Finding the biaxial strain in the (0001) plane that gives Mn4S3O3 (R32) a chosen maximum atomic spin moment

Which biaxial strain in the (0001) plane gives Mn4S3O3 (R32) a maximum atomic spin moment of 3.99 μB, within 0.01 μB? Calculations with PBE, carried out in ABINIT, settle this. The accessible settings are limited to -1.5, 0, +1.5 and +3 %.

The search begins at 0 %, which yields 3.85 μB.

The result lies below the target. A single run gives no direction, so the next run is at +3 %. This yields 3.99 μB. This lies within the tolerance of the target, and the search ends.